Finding the strain along [0001] under uniaxial stress at which ScAlInN3 (P3m1) reaches a target longitudinal speed of sound

The question is which strain along [0001] under uniaxial stress gives ScAlInN3 (P3m1) a longitudinal speed of sound of 7.95 km/s, with a tolerance of 0.01 km/s. PBEsol calculations in Quantum ESPRESSO settle it. Only the settings 0, +1, +2 and +3 % are available for calculation, and no values in between can be run.

The search begins at 0 %, with a result of 8.03 km/s. The first run used the setting at one end of the range, and its result was too high. Only settings on one side remain, so the next run used +1 %, which gave 7.95 km/s. This is within the tolerance. The search is complete after two runs.